Selecting from films that contain barium by electron affinity

We search among 14 films that contain barium for one with an electron affinity of 1.50 eV within 0.07 eV, computing one candidate at a time with PBE0@PBE in GPAW. The crystal structures stem from an earlier relaxation with PBEsol. We take the band gap of each candidate from earlier calculations and collect it in the table below.

```
candidate       crystal structure                     film  band gap (eV)
BaCSNCl(010)               P2_1/m                    9.2 Å            6.0
BaCaH2Cl2(100)                  –   9 Å, Ca at the surface            5.9
BaHCl(100)                      –   9 Å, Ba at the surface            5.4
BaCl2(10-10)                P-62m                   20.7 Å            6.7
BaCdTe2(110)                    –  10 Å, Cd at the surface            1.6
BaHfS3(11-20)                P3m1                    8.9 Å            3.5
BaCaF4(11-20)                R-3m                    6.2 Å            7.9
Ba2HF3(11-20)                 R3m                    6.6 Å            4.6
Ba2HfO4(001)               I4/mmm                   13.3 Å            4.8
Ba2PbO4(001)               I4/mmm                    6.6 Å            3.3
BaSrH2Cl2(100)                  –   9 Å, Sr at the surface            5.9
BaS(110)                rock salt                   11.4 Å            3.3
BaAg2S2(11-20)              P-3m1                    8.6 Å            2.9
Ba2LaSbO6(010)               C2/m                    6.1 Å            4.2
```

Among films that contain barium, a larger band gap has mostly gone together with a smaller electron affinity in earlier results, and the search makes use of this.

Candidate one is BaCdTe2(110), which yields 5.01 eV.

Too high. Next comes BaCl2(10-10), with a larger band gap of 6.7 eV. We obtain 1.50 eV.

This crystal is the one the search looks for, and the search ends after two runs.